Using r2SCAN in the unnamed code, we search for the strain along [100] under uniaxial stress that brings the mean nearest-neighbour distance of MgTiCo6C2 (P4/mmm) to 1.9979 Å, accepting any result within 0.0006 Å. The available settings are -2, -1, 0, +1 and +2 %, and any answer must come from this list.

Our first calculation was done at +2 %. It gives 2.0100 Å. Our current value was too high. Physics helps here: stretching a crystal usually moves its atoms apart. That fixes the side of the next setting, 0 %, and the run there gave 2.0066 Å. We are closer but not there yet, so we continued in the same direction to -1 %. It gives 2.0033 Å. The last two runs define a straight line that crosses the target at about -2.6 %. At -2 %, the closest setting we can use, the result is 1.9976 Å. That result falls inside the tolerance, and the search ends after four runs.